Goal: find a crystal among 14 films with (100) faces with an ionisation energy of 5.93 eV ± 0.10 eV. Each candidate gets its own PBE run in VASP.

We already have the mean nearest-neighbour distance for all candidates from earlier calculations:

```
candidate         crystal structure    film  mean nearest-neighbour distance (Å)
Al3Ga2As5(100)                 Imm2   4.1 Å                                 2.42
Sc5AlN6(100)                   C2/m  14.1 Å                                 2.13
YClO(100)                    P4/nmm   5.9 Å                                 2.35
In5Sb4As(100)                 I-4m2   7.0 Å                                 2.82
Mg3Br4F2(100)                I4/mmm  15.7 Å                                 2.28
Sc2GeTe2Se2(100)               Imm2   5.7 Å                                 2.64
SiGeO4(100)                    Cmmm  12.3 Å                                 1.78
Cs2SnCl6(100)                 Fm-3m  15.2 Å                                 2.74
HfSnO4(100)                    C2/m  15.8 Å                                 2.06
Si3GeO8(100)                   Cmmm   9.1 Å                                 1.76
MgZnTe2(100)                 Pmn2_1   8.9 Å                                 2.67
In4SeS5(100)                     C2   9.7 Å                                 2.56
LaSbTe(100)                  P4/nmm   4.4 Å                                 3.07
Cd5Te2S3(100)                 I-4m2   6.6 Å                                 2.61
```

Among films with (100) faces, a larger mean nearest-neighbour distance has mostly gone with a lower ionisation energy in earlier results, so the search uses that as a guide.

Cd5Te2S3(100) goes first and comes out at 5.18 eV.

The result is below the target, so the next candidate should have a smaller mean nearest-neighbour distance. Al3Ga2As5(100) has 2.42 Å and comes out at 5.47 eV.

The last two results, joined by a straight line, point to a mean nearest-neighbour distance of about 2.12 Å. Among the candidates left, Sc5AlN6(100) is nearest, with 2.13 Å, and gives 3.15 eV.

With Sc5AlN6(100), the result moved off target despite its mean nearest-neighbour distance. The search goes on. Since the result is below the target, I moved to a smaller mean nearest-neighbour distance and took Si3GeO8(100) (1.76 Å), which gave 7.74 eV.

A straight line through the last two results puts the target at a mean nearest-neighbour distance of about 1.91 Å. Among the remaining candidates, SiGeO4(100) comes nearest, at 1.78 Å. It gives 8.02 eV.

Against the rule of thumb, SiGeO4(100) moved away from the target. Mean nearest-neighbour distance is a guide, not the whole story. Being too high, this result points to a crystal with a larger mean nearest-neighbour distance. The choice falls on HfSnO4(100) (2.06 Å), which yields 5.97 eV.

So this crystal is the one, and no further candidates need checking.